### AlNi (CsCl type): which pressure gave the Drude plasma energy we were after

We wanted to find the pressure at which AlNi (CsCl type) had a Drude plasma energy of 7.19 eV, give or take 0.01 eV. For that we ran PBE in VASP 6.6.1. Only the settings 0, 3, 6, 9 and 12 GPa are admissible for the calculations.

Our first try was at 0 GPa, which came out at 7.12 eV.
That first run, at the outermost setting, gave a value that was too low. Nothing lay past it, so we went the other way to 6 GPa, and the result was 7.27 eV.
From the last two runs, a linear estimate gave about 2.8 GPa. We could not run exactly there, so we took 3 GPa and got 7.19 eV.
That fell inside the tolerance, and we were done after three runs.